**Pressure required for a chosen lattice parameter b in InCuO (C2/c)**

We looked for the pressure that brings the lattice parameter b of InCuO (C2/c) to 6.1279 Å (tolerance 0.0500 Å), calculating with PBEsol in VASP. Only 0, 2.5, 5 and 10 GPa can be used as settings for the runs.

We started at 0 GPa, which gives 6.4986 Å. The value so far is too high. Since pressure usually shortens the lattice parameters, the next run uses 5 GPa, which gives 5.8325 Å. The last two points, joined by a straight line, meet the target at about 2.8 GPa. We used 2.5 GPa, the nearest setting, which gives 6.1102 Å. That falls within the tolerance, which ends the search after three runs.